To find out at which biaxial strain in the (001) plane the in-plane stress of La2CuPdSb4 (P-4m2) equals -1.3 GPa within 0.3 GPa, a series of PET-MAD-S 1.6 runs was made in UPET. We only have calculations at -3, -1.5, +1.5 and +3 %, so those are the settings to choose from.

The search begins at +1.5 %, with a result of 1.2 GPa. The value so far is too high. Since more stretching needs more tensile stress, the next setting to try is -3 %, which gives -2.9 GPa.

The last two points, joined by a straight line, hit the target at about -1.2 %. At -1.5 %, the nearest setting on offer, the result is -1.4 GPa. That result is within the tolerance, which ends the search.